# The mean nearest-neighbour distance of Cd2Ge2AsP3 (C2) as a function of strain along [100] under uniaxial stress: locating a target value

Our question concerns Cd2Ge2AsP3 (C2): which strain along [100] under uniaxial stress yields a mean nearest-neighbour distance of 2.406 Å within 0.001 Å? We proceed by running PBEsol calculations in GPAW. Calculations are available only at -2, -1, 0, +1 and +2 %, so the answer has to be one of these settings.

The first run, at 0 %, gives 2.401 Å.

+1 % is the next choice: the value is too low, and stretching a crystal usually moves its atoms apart. It yields 2.406 Å.

This meets the target: at +1 % the result is 2.406 Å, after two runs in all.